Minimum direct gap of Sr2HgB2O6 (R-3m) as a function of biaxial strain in the (0001) plane

The aim is to find the biaxial strain in the (0001) plane at which the minimum direct gap of Sr2HgB2O6 (R-3m) reaches 1.817 eV, within 0.004 eV. This is determined from r2SCAN calculations in VASP 6.6.1. Results can be obtained for -3, -2, -1 and 0 %, and for no setting in between or beyond.

At 0 %, the first calculation gives 1.907 eV. The first run used the setting at one end of the range. Its value was too high. Only settings on one side are left, so -2 % is next. It gives 1.857 eV. A straight line through the last two runs reaches the target at about -3.6 %. The nearest available setting is -3 %, which gives 1.818 eV. With this result the target of 1.817 eV is met within the tolerance, after three runs in total.